Which of 9 crystals that contain zinc has a band gap of 3.412 eV, within 0.080 eV? To find out, I calculated the band gap with HSE06 in the unnamed code for one candidate after another. Before these calculations, the crystal structures were relaxed with r2SCAN. The mean atomic mass of each candidate was already known. I list it below.

```
candidate,mean atomic mass (u)
ZnTe (wurtzite),96.49
Zn2Si2SbAs3 (C2),66.68
ZnSe (rock salt),72.18
ZnS (wurtzite),48.72
Zn3BeTe4 (P-43m),89.44
Zn3HgS4 (P3m1),65.62
ZnS (R3m),48.72
ZnSe (wurtzite),72.18
Zn2SeS (Cm),60.45
```

Among crystals that contain zinc, the earlier calculations mostly pair a higher mean atomic mass with a smaller band gap. I applied this rule only to crystals that contain zinc when choosing the next candidate. First I calculated Zn2Si2SbAs3 and got 1.392 eV. To bring the value up, I turned to a crystal with a lower mean atomic mass. That was ZnS (R3m), at 48.72 u, which gave 3.438 eV. The value is close enough to 3.412 eV, so this crystal is the one I wanted, found after two runs.